Calculations with r2SCAN in VASP were used to determine the biaxial strain in the (001) plane at which the minimum direct gap of W2MoO9 (Cmmm) reaches 1.287 eV, within 0.007 eV. The crystal structures had been relaxed with PBE before these calculations. No settings other than -1, -0.5, 0, +0.5 and +1 % were considered in the calculations.

A first run is made at 0 %. It gives 1.220 eV.

The value is too low. Since one run does not show which way to go, a second run is made at -1 %. It gives 1.290 eV.

The deviation from the target is within the tolerance. The search was therefore closed.